# Finding the right minimum direct gap among crystals of space group I-4m2

The aim here is to find, among 10 crystals of space group I-4m2, one with a minimum direct gap of 4.160 eV to within 0.100 eV. Each candidate is calculated in turn using rSCAN in GPAW.

Each candidate's mean nearest-neighbour distance has been calculated before, and the values are gathered here.

| candidate | mean nearest-neighbour distance (Å) |
|---|---|
| AlB2N3 | 1.64 |
| AlGa2N3 | 1.93 |
| Ga3AsP2 | 2.39 |
| In3SbP2 | 2.62 |
| Ga3Sb2As | 2.57 |
| Al2InSbP2 | 2.47 |
| AlGa2As2P | 2.42 |
| ZrHfSe4 | 2.65 |
| AlIn2As3 | 2.56 |
| AlIn2N3 | 2.04 |

Among crystals of space group I-4m2, earlier results indicate that the mean nearest-neighbour distance and the minimum direct gap tend to move in opposite directions. This is used to guide the choice.

The search opens with Ga3Sb2As, and its minimum direct gap is 0.334 eV.

Too low, so a smaller mean nearest-neighbour distance is called for. The next choice is AlB2N3, at 1.64 Å, and it yields 4.191 eV.

That makes it the crystal the search was after, and it ends after two runs.